For ScTaO4 (Cmmm), the biaxial strain in the (001) plane is sought at which the mean nearest-neighbour distance equals 2.000 Å, with a tolerance of 0.001 Å. The values are obtained from calculations with MACE-MPA-0+D3(BJ) in MACE. Calculations can be performed only at the following settings: -1.6, -0.8, 0, +0.8 and +1.6 %.

At 0 %, the first run produces a value of 2.006 Å.

It is known that stretching a crystal usually moves its atoms apart. As the value at this stage is too high, the search proceeds to −0.8 %, which gives 2.000 Å.

The result is therefore close enough to the target of 2.000 Å, and the search ends after two runs.